## Tuning the mean nearest-neighbour distance of AgMo (Cmmm) through the biaxial strain in the (001) plane

This search seeks the biaxial strain in the (001) plane for which the mean nearest-neighbour distance of AgMo (Cmmm) equals 2.60 Å within 0.01 Å. All runs are PBEsol calculations in GPAW 26.7.0. Only the settings -1.6, -0.8, 0, +0.8 and +1.6 % are available for calculation.

The search starts at 0 %, which gives 2.64 Å.

The search has so far given a value that is too high. We used the fact that stretching a crystal usually moves its atoms apart to choose the next setting. That setting is −1.6 %. The result is 2.60 Å. The deviation from 2.60 Å is within the tolerance. In total, the search took two runs.